### Adjusting the mean nearest-neighbour distance of NiRhMo6 (Pm-3) by biaxial strain in the (110) plane

For NiRhMo6 (Pm-3), the task is to locate the biaxial strain in the (110) plane that gives a mean nearest-neighbour distance of 2.4691 Å, with a tolerance of 0.0020 Å. The runs are done with PET-OMAD-S in UPET 0.3.1. It is worth keeping in mind that the runs are limited to a fixed set of settings, namely -1, 0, +1 and +2 %.

At 0 %, the starting point, the result is 2.4733 Å. Our current result is too high. We know from physics that stretching a crystal usually moves its atoms apart. This points to −1 % as the next setting, and the calculation gives 2.4636 Å. At this point the target of 2.4691 Å is bracketed by the neighbouring settings −1 % and 0 %, yet both results still miss the tolerance. The closest result belongs to 0 %, namely 2.4733 Å. If we join the two results by a straight line, it crosses the target at about −0.4 %.